# Finding the share of Sn replaced by Ge that gives SnC (wurtzite) the volume per atom we want

For SnC (wurtzite), we look for the share of Sn replaced by Ge that brings the volume per atom to 13.8 Å³, within 0.2 Å³. Each run uses PBEsol in VASP 6.6.1. We can only run calculations at 0, 16.7, 50, 83.3 and 100 %, so those are the settings we have to work with.

The first run, at 100 %, gives 11.9 Å³. Starting at an end of the range, we get a value that is too low. That leaves one direction to search in. 83.3 % comes next and gives 12.5 Å³. If we draw a straight line through the last two points, it reaches the target near 47 %. We run the closest available setting, 50 %, and get 13.8 Å³. That is within the tolerance, so we stop here after three runs.